Goal: find the biaxial strain in the (110) plane at which RbAlO2 (Fd-3m) has a minimum direct gap of 2.974 eV, give or take 0.020 eV. Method: LDA in SIESTA 5.4.2. These runs start from structures that PBE had already relaxed. The settings we could run are -1.5, 0, +1.5 and +3 %. Nothing in between was computed.

The first calculation, at 0 %, gives 3.148 eV.

Above target. To see which way to go, the next run is at -1.5 %, with 3.210 eV.

A straight line through the last two runs reaches the target at about +4.2 %. The nearest available setting is +3 %, which gives 2.807 eV.

The last two runs, joined by a straight line, hit the target at roughly +1.1 %. +1.5 % is the nearest setting I can use, and it gives 2.983 eV.

That is within the tolerance, so the search stops here.